The question here is which of 12 crystals that contain rubidium has a minimum direct gap of 6.783 eV, within 0.200 eV. I calculated the minimum direct gap for one candidate at a time with r2SCAN+D4 in the unnamed plane-wave code. For each candidate, the volume per atom was already available from earlier calculations. These values are as follows.

| candidate | structure | volume per atom (Å³) |
|---|---|---|
| RbAsF6 | R-3 | 14.72 |
| RbClO3 | R3m | 16.95 |
| RbZnF3 | cubic perovskite | 13.77 |
| RbMgF3 | cubic perovskite | 13.31 |
| RbPF6 | R-3 | 13.88 |
| RbLiBrF | R3m | 22.26 |
| RbCdF3 | cubic perovskite | 17.11 |
| RbLiBrCl | R3m | 27.27 |
| RbLiIBr | R3m | 33.41 |
| RbCl | rock salt | 35.77 |
| Rb4Br3Cl | Im-3m | 33.61 |
| RbK5S6 | Amm2 | 30.79 |

The choice was guided by earlier results for crystals that contain rubidium, in which a larger volume per atom mostly came with a smaller minimum direct gap.

I began with RbCl, which gave 5.588 eV.

To bring the value up, I chose RbK5S6, whose volume per atom is smaller at 30.79 Å³. Its result was 2.098 eV.

The result for RbK5S6 moved away from the target, against the rule of thumb, so the volume per atom is not all that counts. With the result too low, a smaller volume per atom was called for, and RbMgF3 (13.31 Å³) came next, giving 8.525 eV.

A straight line through the last two results put the target at a volume per atom of about 18.05 Å³. Of the remaining candidates, RbCdF3 came nearest (17.11 Å³) and gave 5.662 eV.

I estimated the required volume per atom at about 15.62 Å³ with a straight line through the last two points. RbAsF6, at 14.72 Å³, was the closest match left and gave 6.687 eV.

Its value matches the target of 6.783 eV within the tolerance, so this is the crystal I was looking for.